Among 11 films that contain gallium, one with an ionisation energy of 5.09 eV within 0.05 eV is searched for. Each candidate is calculated in turn with r2SCAN using VASP. All structures had been relaxed with PBE before the values were calculated. From previous calculations, the band gap is available for each candidate. These values are given below.

```
candidate,crystal structure,film,band gap (eV)
Al2Ga2BiSb2As(11-20),–,"9 Å, As at the surface",0.89
Ga2AsN(11-20),P3m1,3.6 Å,2.37
Ga5As2P3(100),I-4m2,7.9 Å,1.40
Al2GaP3(010),Imm2,17.5 Å,1.50
Al4GaP5(100),I-4m2,3.9 Å,2.53
GaInAsN(11-20),P3m1,5.6 Å,0.37
GaIn5As6(010),Cm,13.0 Å,0.77
GaBPN(11-20),R3m,9.6 Å,1.18
Li3Al2GaO6(10-10),P31m,4.6 Å,2.78
Ga3Sb2As(100),Imm2,8.6 Å,0.93
GaCuSeS(010),Cc,3.9 Å,2.26
```

Earlier results for films that contain gallium show that those with a larger band gap mostly have a higher ionisation energy. This is used to guide the choice of candidates.

Al2GaP3(010) is calculated first, giving 5.80 eV. This is too high, so a crystal with a smaller band gap is taken next: GaInAsN(11-20), with 0.37 eV. It gives 5.00 eV. The linear estimate based on the last two results is a band gap of 0.50 eV. GaIn5As6(010), with 0.77 eV, is the closest candidate left, and 5.07 eV is obtained. This crystal is therefore the one that was sought, and the search ends.